### Determination of the pressure that yields a target lattice parameter c in Ni5AuSn6 (R-3)

For Ni5AuSn6 (R-3), the pressure is sought at which the lattice parameter c comes to 14.998 Å, with a tolerance of 0.020 Å. The runs are LDA calculations performed in SIESTA 5.4.2. The available runs are restricted to 0, 4, 8 and 12 GPa, and no intermediate settings can be computed.

At 12 GPa, the first calculation yields 14.776 Å. The current value is too low. It is known that pressure usually shortens the lattice parameters. The search therefore moves to 8 GPa, which yields 14.860 Å. A straight line through the last two runs reaches the target at about 1.4 GPa. The nearest available setting, 0 GPa, gives 15.065 Å. From a linear estimate based on the last two runs, the target lies at about 2.6 GPa. The next run is therefore made at 4 GPa, the nearest available setting, and gives 14.957 Å. The target, 14.998 Å, lies between the results for 0 GPa and 4 GPa, which are neighbouring settings, but neither result is within the tolerance. The closest is 4 GPa, with 14.957 Å. A linear interpolation between the two results reaches the target at about 2.5 GPa.